Which of these 10 crystals with the cubic Laves structure reaches a maximum zone-centre phonon frequency without LO shift of 169.11 cm⁻¹ within 10.00 cm⁻¹? Running them in turn with PET-OMat-S in UPET. Known from earlier runs: the mean nearest-neighbour distance of each candidate. See the table.

| candidate | mean nearest-neighbour distance (Å) |
|---|---|
| ZrV2 | 2.7475 |
| Ga2Pb | 3.1076 |
| Li2Pb | 2.9900 |
| HfW2 | 2.8477 |
| BeCu2 | 2.4718 |
| HfV2 | 2.7332 |
| CaIn2 | 3.2783 |
| Hg2Bi | 3.2434 |
| SrAl2 | 3.0972 |
| TiV2 | 2.6596 |

Earlier results on crystals with the cubic Laves structure: as the mean nearest-neighbour distance rises, the maximum zone-centre phonon frequency without LO shift mostly falls. A larger mean nearest-neighbour distance usually means a lower maximum zone-centre phonon frequency without LO shift. This guides which candidate to try.

Run 1 is BeCu2. Its maximum zone-centre phonon frequency without LO shift comes out at 431.22 cm⁻¹. The value is too high. With a larger mean nearest-neighbour distance of 3.1076 Å, Ga2Pb is next and gives 164.76 cm⁻¹. This crystal is the one we wanted. Search done after two runs.